Search among 12 crystals that contain carbon for an effective hole mass of 0.853 mₑ within 0.080 mₑ, calculating one candidate at a time with PBE in Quantum ESPRESSO. Each candidate already has a calculated band gap, listed below.

| candidate | structure | band gap (eV) |
|---|---|---|
| Ag2CO3 | P-1 | 1.089 |
| BaMgC2O6 | R-3m | 4.108 |
| Si5SnC6 | P31m | 2.474 |
| CaZnC2O6 | R-3 | 3.959 |
| BPC2 | P222_1 | 0.795 |
| TiSiC2 | Cm | 0.991 |
| LiC | Immm | 3.291 |
| HfSi3C4 | P3m1 | 0.947 |
| Li2MgC2O6 | R-3 | 4.597 |
| Zr3Si5C8 | P3m1 | 0.817 |
| SiPbC2 | P6_3mc | 0.373 |
| CO2 | P4_12_12 | 6.634 |

Earlier results for crystals that contain carbon show that those with a larger band gap mostly have a larger effective hole mass. This guides the choice.

LiC first: 1.856 mₑ. To bring the result down, Ag2CO3 was tried, having a smaller band gap of 1.089 eV. It gives 1.774 mₑ. The result is too high, so SiPbC2 follows, its band gap smaller at 0.373 eV. Result 0.267 mₑ. The last two results, joined by a straight line, reach the target at a band gap of approximately 0.651 eV. The next candidate is therefore BPC2 (0.795 eV), giving 0.299 mₑ. The value lies below the target, and a candidate with a larger band gap is taken: TiSiC2 (0.991 eV), which gives 0.872 mₑ. This is the crystal sought, found after five runs.